For Ge4TeSe2S (Pm), the biaxial strain in the (001) plane giving a minimum direct gap of 1.01 eV within 0.01 eV is sought by calculation (r2SCAN+rVV10, VASP). The crystal structures were relaxed beforehand with rVV10. The calculations can be done at 0, +0.75, +1.5 and +2.25 % and at no other settings.

Initial setting 0 %. Result: 0.91 eV. The starting setting was the end of the available range, and its value was too low. The search can move in one direction only. Next: +0.75 %, giving 0.94 eV.

From a linear estimate through the last two points, the target lies at about +2.50 %. The nearest setting available is +2.25 %, which gives 1.01 eV. That meets the target 1.01 eV within tolerance. Search stopped after three runs.